**Search over pressure for a chosen lattice parameter a of Al2PN (P3m1)**

This search determined the pressure at which the lattice parameter a of Al2PN (P3m1) equalled 3.4083 Å within 0.0030 Å, using r2SCAN+D3(BJ) in GPAW 26.7.0. The runs were restricted to the following settings: 0, 2.5, 5 and 7.5 GPa.

The first run, at 0 GPa, gave 3.4536 Å. 2.5 GPa was tried next and gave 3.4291 Å. It had been chosen because the value was too high and because pressure usually shortens the lattice parameters. The straight line through the two most recent results crossed the target near 4.6 GPa. At 5 GPa, the nearest available setting, the result was 3.4066 Å. This met the tolerance, and the search stopped after three runs.